The task: find the strain along [100] under uniaxial stress that gives PdPtF8 (C2) a transverse strain of -0.50 %, within 0.04 %. We calculate with PBE in VASP. Only a fixed set of settings is available: -1, -0.5, +0.5 and +1 %.

At -1 % the calculation gives 0.40 %. Physics points the way here: a crystal that is stretched in one direction usually shrinks across it. With the value too high, we pick -0.5 %. The result is 0.22 %.

The linear estimate from the last two runs is about +1.50 %. The nearest setting we can use is +1 %. The result is -0.49 %. This is close enough. We end the search here.